We searched 14 crystals that contain oxygen for a band gap of 2.316 eV (tolerance 0.200 eV), calculating one candidate after another with PBE+D3 in GPAW.

For each candidate, the mean nearest-neighbour distance from earlier calculations is as follows:

| candidate | structure | mean nearest-neighbour distance (Å) |
|---|---|---|
| Li2ZnSi2O6 | P2 | 1.726 |
| Li2O | antifluorite | 1.991 |
| Mg2Ga3InO8 | R-3m | 2.016 |
| Li3AlGa2O6 | C2/m | 1.911 |
| Mg3ZnO4 | Pm-3m | 2.119 |
| Li3Al2GaO6 | C2/m | 1.884 |
| CdO | wurtzite | 2.208 |
| Au2SeO2 | I4/mmm | 2.392 |
| GeO2 | P6_222 | 1.763 |
| ZnO | wurtzite | 1.991 |
| MgO | zinc blende | 1.987 |
| MgZnO2 | P-4m2 | 1.982 |
| Bi2SeO2 | I4/mmm | 2.521 |
| Mg3ZnO4 | Cmmm | 2.106 |

The choice is guided by earlier results for crystals that contain oxygen: in these, a larger mean nearest-neighbour distance usually comes with a smaller band gap.

The first candidate is Mg3ZnO4 (Cmmm), with a band gap of 3.380 eV. The result is above the target, so we moved to CdO, whose mean nearest-neighbour distance is larger at 2.208 Å. It gives 0.000 eV. From the last two runs, a linear estimate points to a mean nearest-neighbour distance of about 2.138 Å. Mg3ZnO4 (Pm-3m), with 2.119 Å, is closest among the rest and yields 2.283 eV. So this is the one, and the search is complete after three runs.